Among 11 crystals of three elements, we want one whose elastic constant C11 comes to 437.9 GPa, within 10.0 GPa. The calculations use r2SCAN in the unnamed plane-wave code, one candidate at a time.

From earlier calculations we already know the volume per atom of each candidate. Here they are:

| candidate | volume per atom (Å³) |
|---|---|
| TiAlW2 (P4/mmm) | 15.7 |
| VWC2 (P-3m1) | 9.9 |
| TaCo2Rh (P4/mmm) | 12.7 |
| WSiGe (P4/nmm) | 14.2 |
| AlCuPt2 (P3m1) | 14.2 |
| ScGaO3 (R32) | 10.7 |
| Ag2RhIr (P3m1) | 15.5 |
| FeRu2Sn (Heusler) | 14.8 |
| TiWC (I-4m2) | 12.9 |
| GeSnPb4 (P3m1) | 37.5 |
| La4Se3S (Pm-3m) | 27.8 |

Here is a helpful pattern from earlier results: among crystals of three elements, the elastic constant C11 mostly falls as the volume per atom rises. So we let the volume per atom guide our choice.

1. Our first candidate, WSiGe, gives 403.5 GPa.
2. Since the result is too low, the next candidate should have a smaller volume per atom. We take TaCo2Rh (12.7 Å³) and get 431.8 GPa.

This crystal meets the target of 437.9 GPa, so no more candidates need to be checked. In total the search took two runs.